For CoSe (NiAs type), we search for the strain along [0001] under uniaxial stress at which the volume per atom equals 14.242 Å³ within 0.010 Å³. All runs use r2SCAN in the unnamed code. Runs are possible at -3.6, -2.4, -1.2 and 0 %, and at no other setting.

We begin with 0 %. The result is 14.385 Å³.

We know that stretching a crystal usually gives it more volume. With the current value too high, this points to -2.4 %, which yields 14.271 Å³.

That moves toward the target but falls short, so the next run is at -3.6 %, which yields 14.209 Å³.

Between the neighbouring settings -3.6 % and -2.4 % the result passes the target 14.242 Å³, but neither run lands within the tolerance. Of the two, -2.4 % gives the closer value, 14.271 Å³. Interpolating linearly, we place the target at roughly -3.0 %.